This entry records the search for the pressure at which the volume per atom of W2Te2SeS (P3m1) reaches 22.028 Å³, within 0.040 Å³. Each run is an r2SCAN+rVV10 calculation performed in VASP. Calculations are available only at the following settings: 0, 0.5, 1 and 2 GPa.

The initial setting is 0 GPa, and the corresponding result is 22.277 Å³. So far the result is too high. It is known that pressure lowers the volume per atom. The search therefore moves to 0.5 GPa, which yields 22.018 Å³. The deviation from the target is within the tolerance, and the search stops here. An interpolation between the calculated points places the exact value of 22.028 Å³ at roughly 0.481 GPa.